Among 9 sheets that contain germanium, I wanted one with a band gap of 1.54 eV, to within 0.05 eV. The band gap was calculated with PBE+D3(BJ) in Quantum ESPRESSO 7.5 for one candidate at a time. The table below gives the mean nearest-neighbour distance of each candidate, taken from earlier calculations.

```
candidate                   form  mean nearest-neighbour distance (Å)
GeS2                    3 layers                                2.250
GeSe2       parallel, Se over Se                                2.568
GeSn3S8             single layer                                2.514
GeSnS4              single layer                                2.461
GeSeS                   3 layers                                2.480
GeSnSe4             single layer                                2.610
Ge2CO2                  5 layers                                1.846
Ge2P2Te      parallel, P over Ge                                2.427
Al2GeI2    turned 180°, I over I                                2.737
```

Earlier results for sheets that contain germanium show that those with a larger mean nearest-neighbour distance mostly have a smaller band gap. I used this to guide the choice.

I started with GeS2, which gives 1.18 eV. Since the result is below the target, I picked Ge2CO2, with a smaller mean nearest-neighbour distance of 1.846 Å. Its result is 1.52 eV. This crystal fits the target within the tolerance, and I stopped the search after two runs.